Among 14 crystals of space group R3m, we searched for one with a minimum direct gap of 0.29 eV, within 0.06 eV, calculating one candidate at a time with CP2K 2026.2 at the LDA level. The geometries were taken from earlier relaxations performed with PBE. The following table lists the mean atomic mass, already known, for each of the candidates.

```
candidate    mean atomic mass (u)
Zn3GaInO6                   43.33
Si6SnC7                     26.52
Ga5In2P7                    56.79
Al2AsP                      39.96
Al2In3As2P3                 64.12
KScTeS                      60.93
Al4Ga3As7                   60.11
Al5AsP4                     33.37
YSc2In2N5                   47.85
MgGaInO4                    38.98
Ti2Si3C5                    24.00
Ge2SnN4                     45.71
Al3Ga2As5                   59.50
ScInCdO4                    48.03
```

The choice among the candidates is guided by earlier results for crystals of space group R3m, in which a higher mean atomic mass mostly came with a smaller minimum direct gap.

The first candidate is YSc2In2N5, with a calculated minimum direct gap of 1.64 eV. The value lies above the target, and the next candidate, Al2In3As2P3, has a higher mean atomic mass of 64.12 u. It yields 0.29 eV. Since this lies within the tolerance, this crystal is the one that was looked for, and two runs were needed in all.